Problem: find the strain along [0001] under uniaxial stress for which the density of Ga2In2AsP3 (R3m) is 4.77 g/cm³, within 0.01 g/cm³. Method: calculations with LDA, carried out in SIESTA 5.4.2. Keep in mind that the crystal can be computed at 0, +1, +2 and +3 % only.

The search begins with a run at 0 %, which gives 4.82 g/cm³. It is known that stretching a crystal usually lowers its density. Since the value so far is too high, this points the search toward +2 %, and that setting gives 4.77 g/cm³. This meets the target of 4.77 g/cm³ within the tolerance, and the search ends.